Tuning the formation energy of GaInN2 (Cm) by share of Ga replaced by Al

Runs with PBE in VASP are used to pin down the share of Ga replaced by Al at which the formation energy of GaInN2 (Cm) equals -0.59 eV/atom, to within 0.02 eV/atom. We can run at 0, 33.3, 66.7 and 100 % and at no other settings.

First run at 0 %: -0.14 eV/atom. As the opening run used the end-most setting and the result was too high, the search can only go one way from here. 66.7 % gave -0.45 eV/atom. A straight line through the last two runs reaches the target at about 97 %. The nearest setting available is 100 %, which gives -0.59 eV/atom. That is within the tolerance of the target, so the search stops here after three runs.